This workflow searches for the strain along the line at right angles to a shortest lattice vector under uniaxial stress that brings the minimum direct gap of InSe (single layer) to 1.36 eV (tolerance 0.01 eV). Each run is a PBE calculation in VASP. Calculations can be carried out only at -1.6, -0.8, 0, +0.8 and +1.6 %, so any answer is restricted to these settings.

Starting at 0 % gives a value of 1.46 eV.

Since the value is too high and one run gives no sense of direction, -0.8 % is tried next. The result is 1.51 eV.

The last two runs, joined by a straight line, point to about +1.60 %. Running at the nearest available setting, +1.6 %, gives 1.36 eV.

This lies within the tolerance, so the search ends.